Let's find the strain along [111] under uniaxial stress at which the minimum direct gap of AlAs (zinc blende) hits 1.57 eV, within 0.01 eV. We use ABINIT 10.8.3 with PBE for each run. The settings we can run are 0, +0.75, +1.5 and +2.25 %, and those are the only ones available to us.

The first run is at 0 %, and it gives 1.77 eV. Starting at the edge of the available settings gave a value above what we want. Nothing lies past that edge, so the search can only continue inward, with +1.5 %. That run gives 1.64 eV.

If we draw a straight line through the last two points, it hits the target near +2.31 %. So we run at +2.25 %, the closest available setting, and get 1.57 eV. This is close enough to 1.57 eV, and we can stop after three runs.